Tuning the lattice parameter a of ReMoS4 (P-6m2) by pressure

This section determines the pressure at which the lattice parameter a of ReMoS4 (P-6m2) reaches 3.1251 Å, within 0.0020 Å, using PBE+D3(BJ) calculations in GPAW 26.7.0. Runs can be carried out at 0, 1, 2 and 4 GPa, and at no other setting.

The opening run is made at 0 GPa and gives 3.1389 Å. It is known that pressure usually shortens the lattice parameters. As the result so far is too high, the search moves to 1 GPa, where the value is 3.1244 Å. With the result inside the tolerance, the search is complete after two runs. An interpolation between the runs gives about 0.95 GPa for a value of precisely 3.1251 Å.